## Finding the strain along [0001] under uniaxial stress that gives Co3Rh (P-6m2) a chosen uniaxial stress

We want to know the strain along [0001] under uniaxial stress at which Co3Rh (P-6m2) has a uniaxial stress of -3.74 GPa, to within 0.40 GPa. The runs below were done with PBEsol in GPAW. Calculations are available only at the following settings: -1, -0.5, +0.5 and +1 %.

Starting at +1 %, we obtain 3.71 GPa. We know that more stretching needs more tensile stress. With the value too high, the next run uses +0.5 % and gives 1.86 GPa. A straight line through the two latest points meets the target at roughly -1.01 %, so the next run is at the nearest available setting, -1 %. It yields -3.86 GPa. This is within the tolerance, so the search stops here.